Determination of the biaxial strain in the (0001) plane that sets the density of MnNiAs2 (P-3m1)

Calculations with PBE in VASP 6.6.1 determine which biaxial strain in the (0001) plane brings the density of MnNiAs2 (P-3m1) to 7.40 g/cm³, within 0.01 g/cm³. The settings at which a run can be performed are -3.6, -2.4, -1.2 and 0 %, and no intermediate values are available.

A first calculation at 0 % gives 7.31 g/cm³.

So far the result is too low. It is known that stretching a crystal usually lowers its density. The next setting is therefore -1.2 %, and it yields 7.40 g/cm³. This is within the tolerance of the target, and the search stops after two runs.